Which of these 9 crystals that contain bismuth has a maximum zone-centre phonon frequency without LO shift of 168 cm⁻¹, within 20 cm⁻¹? We find out by calculating one candidate after another with SevenNet-l3i5 in SevenNet.

For every candidate, the volume per atom is available from earlier calculations. They are listed below.

| candidate | structure | volume per atom (Å³) |
|---|---|---|
| In2Ni3Bi2 | C2/m | 19.7 |
| InPd6BBi | P-6 | 16.1 |
| LiNb2BiO6 | P4/mmm | 13.2 |
| ScAlBi2O6 | P4/mmm | 12.2 |
| MgBi2O6 | C2/m | 14.5 |
| InNi2Bi | Pmn2_1 | 17.7 |
| Ga5BiSb4 | R3m | 30.3 |
| Sn2Pb4Bi2O13 | Imm2 | 15.8 |
| Bi4PIO4 | C2/m | 20.5 |

In earlier results for crystals that contain bismuth, volume per atom and maximum zone-centre phonon frequency without LO shift mostly move in opposite directions: a larger volume per atom, a lower maximum zone-centre phonon frequency without LO shift. That tells us where to look.

The first crystal calculated is InPd6BBi. Result: 396 cm⁻¹. Too high. So next a crystal with a larger volume per atom: Bi4PIO4, whose volume per atom is 20.5 Å³. It gives 446 cm⁻¹. The result for Bi4PIO4 moved away from the target, against the rule of thumb. So the volume per atom is not all that counts. The search goes on. Since that is too high, we pick a crystal with a larger volume per atom, namely Ga5BiSb4 at 30.3 Å³. It gives 178 cm⁻¹. That settles it. This crystal is the one looked for.